At which biaxial strain in the (0001) plane does ReMoSe2S2 (P-6m2) reach a volume per atom of 19.00 Å³, within 0.02 Å³? Runs with r2SCAN+D3(BJ) in VASP answer this. The available settings are 0, +0.5, +1 and +1.5 %, and no others can be run.

At +0.5 % the result is 18.80 Å³. Current result: too low. Because stretching a crystal usually gives it more volume, +1.5 % is the setting to try next. The run gives 19.01 Å³. 19.01 Å³ at +1.5 % is within tolerance. Search closed after two runs.